# Screening crystals of four elements by minimum direct gap

Target: a minimum direct gap of 3.7 eV, give or take 0.1 eV. Candidates: 11 crystals of four elements. Method: mBJ in VASP 6.6.1, one crystal per run. All structures were first relaxed with PBEsol. The calculations here then started from them. For each candidate we already have the mean atomic mass:

```
candidate    structure  mean atomic mass (u)
GaIn3Sb2As2       Fmm2                   101
Y2TaNbO8         P-4m2                    48
Zn2CdTeSe2        P3m1                    88
HfAl2SnO6           R3                    45
Na2TaNbO6         Amm2                    42
Zn6Cd2Se3S5       P3m1                    63
CdSiH2O4            Pm                    26
RbTlAu2O4         Amm2                    93
Mg3In2GeO8          Cm                    36
K3Na3Cu6As4         Cm                    54
Zr2NiPtSn2         R3m                   112
```

The choice is guided by earlier results for crystals of four elements, in which a higher mean atomic mass mostly meant a smaller minimum direct gap.

We start with Na2TaNbO6, which gives 4.9 eV.

Too high. So next a crystal with a higher mean atomic mass: Zn6Cd2Se3S5, whose mean atomic mass is 63 u. It gives 2.3 eV.

Join the last two results with a straight line and the target falls at a mean atomic mass near 52 u. We take K3Na3Cu6As4, with 54 u, and get 1.3 eV.

K3Na3Cu6As4 moves us away from the target instead of toward it. The mean atomic mass alone does not settle it. We go on searching. Since that is too low, we pick a crystal with a lower mean atomic mass, namely HfAl2SnO6 at 45 u. It gives 3.7 eV.

This is the crystal that was sought, with a value matching 3.7 eV.